Tuning the electron affinity of AlAs (zinc blende) by thickness of a film with (110) faces

Using HSE06@PBE in GPAW, I searched for the thickness of a film with (110) faces at which AlAs (zinc blende) has an electron affinity of 3.941 eV, within 0.030 eV. Before the calculations, the crystal structures had been relaxed with r2SCAN. I can only run the calculation at the following settings: 4, 8, 12.1 and 16.1 Å.

A first calculation at 4 Å gives 3.406 eV.

At the extreme setting used first, the result was too low. I therefore turned to the remaining side and ran 8 Å, which gives 3.925 eV.

That result lies close enough to the target of 3.941 eV, and the search stops after two runs.